Using r2SCAN in VASP 6.6.1, we calculate the minimum direct gap of MoO3 (single layer) at several settings of the strain along the line at right angles to a shortest lattice vector under uniaxial stress, looking for the one that gives 3.074 eV within 0.020 eV. Before these calculations, the crystal structures had been relaxed with a different method, PBE. Runs are available at -1, -0.5, 0, +0.5 and +1 % and at no other settings.

We start at 0 % and get 3.120 eV. That is too high. With one run we cannot yet tell which way to go, so we try -1 % next and get 2.926 eV.

With the target between the runs at -1 % and 0 %, the natural next step is -0.5 %. There we obtain 3.025 eV. This search does not succeed. The neighbouring settings -0.5 % and 0 % give results on either side of the target of 3.074 eV, but both are outside the tolerance. The closer result belongs to 0 %, at 3.120 eV. Joining the two results with a straight line, we would expect the target at about -0.24 %.